Search for the biaxial strain in the (10-10) plane that brings the mean nearest-neighbour distance of Co3Cu5Ru2 (P-6m2) to 2.5364 Å, within 0.0020 Å, using PET-OMat-S calculations in UPET. We are restricted to -1, 0, +1 and +2 %. Any other setting cannot be run.

The first calculation, at +2 %, comes out at 2.5635 Å.
0 % next, because the value is too high and stretching a crystal usually moves its atoms apart. Result: 2.5373 Å.
Inside the tolerance, so search finished. Total: two runs.